### Which of the crystals of space group Cm reaches the wanted band gap

Among 12 crystals of space group Cm, the one with a band gap of 0.46 eV, within 0.10 eV, was sought by calculating one candidate after another with LDA in VASP. Previous calculations supply the formation energy for all candidates, listed in the table that follows.

```
candidate	formation energy (eV/atom)
AlIn2As2P	-0.30
ZnHg3Te2Se2	-0.23
Ti3WO8	-3.13
La3YO6	-3.82
La3ScO6	-3.77
Al3In3Sb5P	-0.14
Al2Ga3As4P	-0.39
Cd6TeSe5	-0.50
YAlGaN3	-1.43
Cs2Hg2Sb2SeS5	-0.60
Ge2Sn2Te3Se3	-0.19
TaSiGe	-0.36
```

Among crystals of space group Cm, a higher formation energy has mostly gone along with a smaller band gap in earlier results, which served as a guide in this search.

The search begins with Cs2Hg2Sb2SeS5, which gives a band gap of 1.06 eV. Being too high, the result leads to Al3In3Sb5P, a candidate with a higher formation energy of −0.14 eV/atom. Its calculation gives 0.50 eV. The value is close enough to 0.46 eV to identify this crystal as the one sought, after two runs.